## Which strain along the line at right angles to a shortest lattice vector under uniaxial stress gives ZrHf2Se4S2 (single layer) the minimum direct gap we want?

At which strain along the line at right angles to a shortest lattice vector under uniaxial stress does the minimum direct gap of ZrHf2Se4S2 (single layer) reach 1.209 eV, within 0.006 eV? We answer this with LDA calculations in SIESTA 5.4.2. All calculations start from structures relaxed beforehand with r2SCAN. The available runs cover 0, +0.75, +1.5 and +2.25 %, and no other settings.

At +0.75 %, the first calculation gives 1.305 eV. We are above the target. To find out which direction helps, we run at +1.5 % as well, which gives 1.258 eV. From a straight line through the last two points, the target should lie near +2.28 %. The closest setting we can use is +2.25 %, and there the result is 1.213 eV. This is within the tolerance, so the search ends here.